This search covers 15 crystals of space group I4/mmm that contain silver. The goal is a density of 10.25 g/cm³, within 0.30 g/cm³. Candidates are calculated one at a time with PBE in the unnamed code.

Each candidate comes with a known mean atomic mass. Here are the values.

```json
[
  {"candidate": "AgPd2", "mean atomic mass (u)": 106.90},
  {"candidate": "AgOs2", "mean atomic mass (u)": 162.78},
  {"candidate": "BeAg2F4", "mean atomic mass (u)": 42.96},
  {"candidate": "HfAg2Sn2", "mean atomic mass (u)": 126.33},
  {"candidate": "BaAg2As2", "mean atomic mass (u)": 100.58},
  {"candidate": "RbAg3", "mean atomic mass (u)": 102.27},
  {"candidate": "AgPb2", "mean atomic mass (u)": 174.09},
  {"candidate": "Zr4Ag", "mean atomic mass (u)": 94.55},
  {"candidate": "AgBr3", "mean atomic mass (u)": 86.90},
  {"candidate": "AgCl", "mean atomic mass (u)": 71.66},
  {"candidate": "Ag", "mean atomic mass (u)": 107.87},
  {"candidate": "ZnAg2", "mean atomic mass (u)": 93.71},
  {"candidate": "Ag2Ir", "mean atomic mass (u)": 135.99},
  {"candidate": "Ag3O", "mean atomic mass (u)": 84.90},
  {"candidate": "AgAs2", "mean atomic mass (u)": 85.90}
]
```

Earlier results for crystals of space group I4/mmm that contain silver show a trend. Those with a higher mean atomic mass mostly have a higher density. We use this to choose the next candidate.

1. Zr4Ag is calculated first. Its density is 6.38 g/cm³.
2. The last result is too low. We therefore try Ag2Ir, whose mean atomic mass of 135.99 u is higher. This gives 13.71 g/cm³.
3. The last two results give a linear estimate. The target should lie at a mean atomic mass of about 116.43 u. Among those left, Ag is closest at 107.87 u. It yields 10.05 g/cm³.

This crystal meets the tolerance. The search ends after three runs.